The strain along [001] under uniaxial stress at which LaB6 (Pm-3m) attains a volume per atom of 10.310 Å³, within 0.010 Å³, is sought through calculations with PET-OMat-S in UPET 0.3.1. The runs are restricted to -1.5, -0.75, 0, +0.75 and +1.5 %.

Run one, at -0.75 %, gives 10.179 Å³.

With the current value too low, the search moves to +0.75 %, because stretching a crystal usually gives it more volume. This setting gives 10.314 Å³.

This is within the tolerance of the target, and the search ends.

The exact target of 10.310 Å³ corresponds, by interpolation, to about +0.706 %.